# Tuning the volume per atom of CaMg2N2 (P-3m1) by biaxial strain in the (0001) plane

At which biaxial strain in the (0001) plane does the volume per atom of CaMg2N2 (P-3m1) reach 12.540 Å³, within 0.030 Å³? Calculations with LDA in VASP answer this. Calculations can be run at -2.4, -1.6, -0.8 and 0 % only.

Starting at 0 % gives 12.593 Å³. The value so far is too high. Since stretching a crystal usually gives it more volume, the next run uses -1.6 %, which gives 12.325 Å³. The target is enclosed by the runs at -1.6 % and 0 %. The run at -0.8 % yields 12.459 Å³. The search ends without a match. The results for -0.8 % and 0 %, which are neighbours, bracket 12.540 Å³, yet both fall outside the tolerance. The closest is 0 % at 12.593 Å³, and linear interpolation puts the target near -0.32 %.